For AlBN2 (P3m1), the biaxial strain in the (10-10) plane is sought at which the bulk modulus equals 217 GPa to within 3 GPa. The bulk modulus is calculated with PBEsol using Quantum ESPRESSO 7.5. No settings other than -2.4, -1.2, 0, +1.2 and +2.4 % could be computed in this series.

At 0 %, the result was 253 GPa.

As the value is too high and the direction is not yet known, a second point was calculated at -2.4 %. The result was 268 GPa.

The result moved away from the target, so the setting was changed in the opposite direction, to +1.2 %. It gave 235 GPa.

The last two results, joined by a straight line, indicate roughly +3.2 %. At +2.4 %, the closest setting, the result was 217 GPa.

The target is thus met within the tolerance, and the search concludes.

All runs mentioned so far are summarised below, in the order they were made.

| strain (%) | bulk modulus (GPa) |
|---|---|
| 0 | 253 |
| -2.4 | 268 |
| 1.2 | 235 |
| 2.4 | 217 |